The aim is to identify, among 9 crystals of three elements, one whose volume per atom equals 16.6 Å³ within 0.9 Å³. Each candidate is calculated separately in UPET 0.3.1 using PET-OMat-S+D3(BJ). The mean atomic mass of each candidate is already known and is listed below.

| candidate | structure | mean atomic mass (u) |
|---|---|---|
| GeSiC2 | P-6m2 | 31.2 |
| W4SeS7 | Cm | 86.6 |
| AlB5P6 | Amm2 | 22.2 |
| B4Sb3P | P-43m | 54.9 |
| CsPbBr3 | cubic perovskite | 116.0 |
| CdB2H8 | P4_2nm | 12.9 |
| Mg3CdTe4 | P-43m | 87.0 |
| Zn5Se2S3 | R3m | 58.1 |
| CaTiO3 | cubic perovskite | 27.2 |

Earlier results for crystals of three elements show that those with a higher mean atomic mass mostly have a larger volume per atom. This trend guides the choice of the next candidate.

For the first candidate, Mg3CdTe4, the calculation yields 33.4 Å³. That is too high, so the next candidate has a lower mean atomic mass: CaTiO3, at 27.2 u. It gives 11.5 Å³. Linear estimation from the two latest results points to a mean atomic mass near 41.1 u. The remaining candidate closest to this is GeSiC2 (31.2 u), for which the result is 14.2 Å³. This lies below the target. With its higher mean atomic mass of 54.9 u, B4Sb3P is calculated next and gives 16.0 Å³. This is close enough to the target of 16.6 Å³, and the search concludes with this crystal after four runs.